# Matching a required minimum direct gap within crystals of space group R-3m

Among 9 crystals of space group R-3m, one with a minimum direct gap of 1.51 eV (tolerance 0.03 eV) is sought. The minimum direct gap is calculated candidate by candidate using vdW-DF-cx in SIESTA 5.4.2. The geometries come from an earlier relaxation with PBEsol. The candidates are listed below with their mean atomic mass, which is already known.

\begin{tabular}{lr}
\hline
candidate & mean atomic mass (u) \\
\hline
InAgO2 & 63.7 \\
ScInN2 & 46.9 \\
ScGaN2 & 35.7 \\
ScAlN2 & 25.0 \\
Mg3ZnO4 & 25.3 \\
Sc3InN4 & 38.2 \\
MgS2 & 29.5 \\
Sc3In2N5 & 43.5 \\
Al4C3 & 20.6 \\
\hline
\end{tabular}

Among crystals of space group R-3m, a higher mean atomic mass has mostly gone with a smaller minimum direct gap in earlier results. The search uses this to pick the next candidate.

1. Starting with Sc3InN4, the result is 1.65 eV.
2. This is too high, so a crystal with a higher mean atomic mass is tried next: Sc3In2N5, whose mean atomic mass is 43.5 u. It gives 1.85 eV.
3. For Sc3In2N5 the result moves away from the target, which shows that the mean atomic mass does not decide everything. As the result is too high, the search moves to a higher mean atomic mass, choosing ScInN2 (46.9 u). This gives 1.49 eV.

The search is complete after three runs, as this is the crystal sought.